The shear strain between [010] and [001] at which the mean nearest-neighbour distance of TaNbP2 (Imm2) attains 2.5277 Å, within 0.0010 Å, was located by means of PBE calculations in SIESTA. Runs are available at 0, +1.5, +3 and +4.5 % and at no other settings.

The first calculation, at 0 %, gave 2.5404 Å. An extreme setting was used for the first run, and its value exceeded the target. The remaining candidates therefore all lay to one side of it. Moving to +1.5 % gave 2.5343 Å.

The last two results, joined by a straight line, point to about +3.1 %. A calculation at the nearest available setting, +3 %, gave 2.5280 Å. The target is satisfied at +3 %, where the value is 2.5280 Å. This required three runs.

For reference, the runs described above are summarised below in chronological order.

| strain (%) | mean nearest-neighbour distance (Å) |
|---|---|
| 0 | 2.5404 |
| 1.5 | 2.5343 |
| 3 | 2.5280 |